Tuning of the minimum direct gap of K2NaCl3 (I4/mmm) by biaxial strain in the (001) plane

The biaxial strain in the (001) plane at which the minimum direct gap of K2NaCl3 (I4/mmm) reaches 5.245 eV within 0.008 eV is sought. It is determined by vdW-DF-cx calculations with SIESTA 5.4.2. Only -3, -2, -1 and 0 % are supported as settings for new runs.

Starting at 0 %, the result is 5.136 eV. With the end of the range already tried and found too low, the remaining settings all lay on one side. Of these, -1 % was chosen next. It gave 5.188 eV. A linear estimate from the last two runs puts the target near -2.1 %. At -2 %, the closest setting available, 5.241 eV is obtained. This result lies within the tolerance of the target value, so no further runs were made.